At which biaxial strain in the (0001) plane does the mean nearest-neighbour distance of HfSe2 (CdI2 type) come to 2.6821 Å, within 0.0010 Å? We settle this by calculations with PBE+D3(BJ) in VASP. Calculations are available only at the following settings: 0, +1, +2 and +3 %.

Starting at 0 %, the result is 2.6662 Å. With the result too low, we can rely on a simple physical fact: stretching a crystal usually moves its atoms apart. The setting that this suggests next is +2 %, and it gives 2.6818 Å. The result lies within the tolerance of the target value, so no further runs are needed.